Screening films that contain tantalum for a target ionisation energy

This search looks for an ionisation energy of 6.652 eV, within 0.100 eV, among 12 films that contain tantalum. Each candidate is calculated in turn, using PBEsol in VASP 6.6.1. Below is the mean nearest-neighbour distance for each candidate. These values come from earlier calculations.

| candidate | crystal structure | film | mean nearest-neighbour distance (Å) |
|---|---|---|---|
| MgTa2O6(001) | P4_2/mnm | 13.8 Å | 1.9276 |
| Ta2VN5(001) | – | 10 Å, V at the surface | 1.9061 |
| LaTaO4(001) | C2/m | 14.2 Å | 2.0044 |
| YTaO4(010) | P2/c | 5.4 Å | 1.9426 |
| NaTaN2(11-20) | R-3m | 6.2 Å | 2.0775 |
| Ta2O5(110) | Cmmm | 7.4 Å | 1.8876 |
| TaNbAg2O6(11-20) | R-3 | 8.2 Å | 1.9766 |
| TaPtSi2(100) | Pmn2_1 | 7.0 Å | 2.4502 |
| Li2TaSbO6(11-20) | R-3 | 7.8 Å | 1.9185 |
| NaTaO3(001) | Pnma | 5.5 Å | 1.9639 |
| Li2TaNbO6(010) | Amm2 | 13.1 Å | 1.8862 |
| TaInO4(001) | – | 8 Å, O at the surface | 1.9357 |

For films that contain tantalum, earlier results link the two properties. Those with a larger mean nearest-neighbour distance mostly have a lower ionisation energy. The next candidate is chosen on this basis.

1. Candidate 1 is TaNbAg2O6(11-20), with a result of 6.020 eV.
2. The result is below the target. Next is Ta2O5(110), whose mean nearest-neighbour distance is smaller, at 1.8876 Å. It gives 6.662 eV.

This is the crystal the search looked for.